**Screening crystals that contain gallium for a crystal with a given elastic constant C12**

We want to find, among 11 crystals that contain gallium, one whose elastic constant C12 is 131.31 GPa to within 4.00 GPa. Each candidate is calculated in turn with PBEsol in VASP. The following table gives the formation energy of the candidates, as found in earlier calculations.

| candidate | formation energy (eV/atom) |
|---|---|
| Lu2MgGa (Heusler) | −0.3032 |
| Ga3In2P5 (R3m) | −0.2893 |
| ScGa2BiO6 (R3) | −2.1507 |
| LiGa2Co (Heusler) | −0.3345 |
| Ga4Sb2AsP (P3m1) | −0.1680 |
| ScAl2GaN4 (R3m) | −1.2075 |
| GaInO3 (R3c) | −1.7882 |
| GaCo3N (Pm-3m) | −0.2663 |
| Ga4AsP3 (R3m) | −0.3744 |
| Mg3GaAs (Pm-3m) | 0.0825 |
| YGaO3 (R32) | −2.6890 |

Since earlier results for crystals that contain gallium show that a higher formation energy mostly goes with a lower elastic constant C12, this trend serves as a guide in the search.

The search opens with Lu2MgGa, whose elastic constant C12 is 53.63 GPa.

The value lies below the target, so the next candidate should have a lower formation energy. We choose GaInO3 (−1.7882 eV/atom) and obtain 158.17 GPa.

From a linear estimate based on the last two candidates, a formation energy of about −1.4067 eV/atom should meet the target. The nearest remaining crystal is ScAl2GaN4, with −1.2075 eV/atom, and its result is 131.29 GPa.

This is the crystal that was sought, so the search ends here.